## Search over number of layers for a target minimum direct gap in PtS2 (CdI2 type)

The following runs, performed with LDA (VWN) in FLEUR, seek the number of layers that brings the minimum direct gap of PtS2 (CdI2 type) to 0.811 eV, with a tolerance of 0.050 eV. All structures used here were previously relaxed with PBE+D3(BJ). Calculations are available only at the following settings: 1, 2, 3 and 5 layers.

At 2 layers, the initial calculation yields 1.143 eV. The result lies above the target. To establish the direction of the trend, a second run is performed at 3 layers, with the result 1.042 eV. Although the last step brought the value closer to the target, it was insufficient, and a run at 5 layers, further along, follows. It yields 0.842 eV. The result is within the tolerance, so no further run is needed. In total, three runs were made.